**The pressure at which CdCl2 (R-3m) reaches a target mean nearest-neighbour distance**

The aim is to find the pressure that gives CdCl2 (R-3m) a mean nearest-neighbour distance of 2.639 Å, to within 0.003 Å. We run calculations with PBE+D3(BJ) in CP2K to find it. The runs are limited to 0, 1.5, 3 and 6 GPa.

The first result, at 6 GPa, is 2.609 Å. The result was too low, so the setting had to change. From physics, pressure usually brings the atoms closer together. This points to 3 GPa, which gave 2.637 Å. So the target of 2.639 Å is met within the tolerance. It took two runs.